Our target is a lattice parameter b of 8.183 Å for Li2AlAgN2 (Pmn2_1), with a tolerance of 0.010 Å. The quantity to vary is the pressure. Calculations are done with PBE in VASP. Only the settings 0, 3, 6 and 12 GPa are available for the calculations.

Start with a run at 0 GPa. This gives 8.269 Å. We have a value that is too high. It is known that pressure usually shortens the lattice parameters. That points the search toward 6 GPa. With 6 GPa we obtain 8.100 Å. We draw a straight line through the last two results. It meets the target near 3.1 GPa. We run at 3 GPa, the closest setting, and get 8.177 Å. This is within the tolerance. The search ends here.